Which of 8 crystals of the ReO3 type has a bulk modulus of 74.44 GPa, to within 2.00 GPa? To answer this, the bulk modulus is calculated candidate by candidate with PBE, using GPAW. Values of the volume per atom from earlier calculations are available for all candidates and are listed below.

| candidate | volume per atom (Å³) |
|---|---|
| WS3 | 25.696 |
| YCl3 | 36.691 |
| WSe3 | 30.182 |
| InF3 | 18.260 |
| YBr3 | 43.508 |
| ScF3 | 16.717 |
| AlF3 | 12.218 |
| YH3 | 19.134 |

For crystals of the ReO3 type, earlier results indicate that a larger volume per atom mostly comes with a lower bulk modulus, so the next candidate is picked accordingly.

The calculation for WS3, the first candidate, yields 96.55 GPa.

To bring the value down toward the target, a crystal with a larger volume per atom is chosen next: YCl3, at 36.691 Å³, which gives 36.61 GPa.

The straight line through the last two results hits the target near 29.752 Å³ in volume per atom. Of the crystals left, WSe3 is nearest, with 30.182 Å³. It comes out at 76.74 GPa.

The search ends here without a match. Judging from the results so far and the rule that guided the selection, the sought crystal should have a volume per atom between 30.182 Å³ and 36.691 Å³, yet none of the untried candidates falls within that interval. The closest result was that of WSe3, with 76.74 GPa.